This search determines the strain along [100] under uniaxial stress that brings the density of Nb8CN7 (C2/m) to 8.253 g/cm³, within 0.004 g/cm³. Calculations use r2SCAN and are performed in VASP 6.6.1. Runs are available only at the following settings: -1, -0.5, 0, +0.5 and +1 %.

Run 1, at 0 %: 8.274 g/cm³.

As stretching a crystal usually lowers its density, a value that is too high indicates on which side to continue. The next run uses +0.5 % and yields 8.253 g/cm³.

This is within the tolerance, and the search ends.